The task is to find the pressure at which the lattice parameter a of Sr2RhO4 (I4/mmm) reaches 3.89 Å, to within 0.01 Å. Calculations with MACE-MPA-0 in MACE are used to answer it. Calculations can only be run at the following settings: 0, 5, 10 and 20 GPa.

At 0 GPa the result is 3.95 Å.

The result stands too high, and pressure usually shortens the lattice parameters. On that basis 10 GPa is chosen next and gives 3.86 Å.

Drawing a straight line through the two most recent results puts the target near 6.7 GPa. At 5 GPa, the closest available setting, the result is 3.90 Å.

The value falls within tolerance, which concludes the search after three runs.